**Matching a prescribed minimum optical phonon frequency within a set of crystals that contain aluminium**

The aim is a minimum optical phonon frequency of 81.18 cm⁻¹ (within 8.00 cm⁻¹) among 13 crystals that contain aluminium. r2SCAN calculations in VASP treat one candidate at a time.

Previously calculated values of the bulk modulus for all candidates are collected in the table that follows.

\begin{tabular}{lr}
\hline
candidate & bulk modulus (GPa) \\
\hline
Al3SbAs2 (I-4m2) & 68.7 \\
ZrAl (P4/mmm) & 109.3 \\
AlGaO3 (R3c) & 245.4 \\
Al2InSb3 (P3m1) & 51.7 \\
AlIn4As5 (I-4m2) & 61.1 \\
LaAlO3 (cubic perovskite) & 213.4 \\
NbAlO4 (P2/c) & 220.6 \\
Sc3AlO (Pm-3m) & 109.1 \\
AlGa4As5 (I-4) & 73.5 \\
Al2GaSb3 (I-4m2) & 55.2 \\
Al2Co (antifluorite) & 126.9 \\
Al3AsP2 (P3m1) & 86.0 \\
AlIn2As3 (P3m1) & 63.1 \\
\hline
\end{tabular}

The choice of candidates relies on a trend from earlier results for crystals that contain aluminium: a higher bulk modulus mostly goes with a higher minimum optical phonon frequency.

The calculation for LaAlO3 comes first and returns 157.01 cm⁻¹.

Next is Al2Co, whose bulk modulus of 126.9 GPa is lower. Its result is 280.71 cm⁻¹.

With Al2Co, the rule of thumb based on bulk modulus fails, and the result moves away from the target. The search continues. Since the value is too high, Al2InSb3 is tried next, having a lower bulk modulus of 51.7 GPa. It yields 38.35 cm⁻¹.

A straight line through the last two results puts the target at a bulk modulus of about 65.0 GPa. Closest among those left is AlIn2As3 (63.1 GPa), which gives 44.70 cm⁻¹.

Next is Al3AsP2, whose bulk modulus of 86.0 GPa is higher. Its result is 84.42 cm⁻¹.

Since this agrees with the target of 81.18 cm⁻¹, the search ends with this crystal.